Finding the strain along [111] under uniaxial stress at which AlP (zinc blende) reaches a target maximum zone-centre phonon frequency without LO shift

The question addressed here is which strain along [111] under uniaxial stress brings the maximum zone-centre phonon frequency without LO shift of AlP (zinc blende) to 432.6 cm⁻¹, to within 0.4 cm⁻¹, and it is answered by a series of PBEsol calculations with GPAW 26.7.0. The setup permits computations at -1, 0, +1 and +2 %, and no further settings are included in the series.

The search opens with a run at 0 %, which gives 434.9 cm⁻¹.

Because the value is too high and the direction of the change is not yet known, a second calculation is carried out at +2 %, giving 430.9 cm⁻¹.

A linear estimate based on the two latest runs puts the target near +1.1 %. Running at +1 %, the nearest available setting, we obtain 432.9 cm⁻¹.

This lies within the tolerance around the target of 432.6 cm⁻¹, so the search ends here after three runs.